## Which of the films that contain antimony has the wanted surface energy

Which of 14 films that contain antimony has a surface energy of 1.141 J/m², within 0.030 J/m²? We calculate the surface energy with PET-OMat-S in UPET, one candidate at a time. Earlier calculations give the mean nearest-neighbour distance of each candidate, as the following table lists.

| candidate | crystal structure | film | mean nearest-neighbour distance (Å) |
|---|---|---|---|
| CdSnSb2(11-20) | R3m | 4.7 Å | 2.793 |
| CeZnSbO(100) | P4/nmm | 8.2 Å | 2.450 |
| BaCdSbF(100) | P4/nmm | 9.1 Å | 2.733 |
| AlGaIn3Sb5(11-20) | R3m | 9.0 Å | 2.772 |
| MnNi2Sb(110) | Heusler | 4.2 Å | 2.508 |
| In3SbAsP(100) | Imm2 | 8.7 Å | 2.654 |
| MnSb4(110) | C2/m | 3.9 Å | 2.713 |
| NbFeSb(110) | half-Heusler | 4.2 Å | 2.375 |
| In3SbP2(100) | I-4m2 | 8.6 Å | 2.617 |
| OsSbSe(010) | P2_1/c | 6.3 Å | 2.490 |
| LaSb(001) | rock salt | 19.6 Å | 3.240 |
| LaInRh2Sb(100) | I4mm | 4.4 Å | 2.621 |
| Ca2SbBr(11-20) | P-6m2 | 7.9 Å | 3.012 |
| AlGa2Sb2As(100) | Imm2 | 8.6 Å | 2.581 |

Earlier results for films that contain antimony show that those with a larger mean nearest-neighbour distance mostly have a lower surface energy, and this guides the choice of the next candidate.

For Ca2SbBr(11-20), the first candidate, the calculated surface energy is 0.274 J/m².

Since the value is too low, we choose CeZnSbO(100), with a smaller mean nearest-neighbour distance of 2.450 Å. The calculation gives 0.528 J/m².

This is too low, so the next candidate has a smaller mean nearest-neighbour distance: NbFeSb(110), with 2.375 Å. It gives 1.650 J/m².

The results collected so far and the rule behind the search point to a mean nearest-neighbour distance between 2.375 Å and 2.450 Å. The untried candidates do not reach into this window, so the search closes without a find. Of the crystals computed, NbFeSb(110) comes closest, with 1.650 J/m².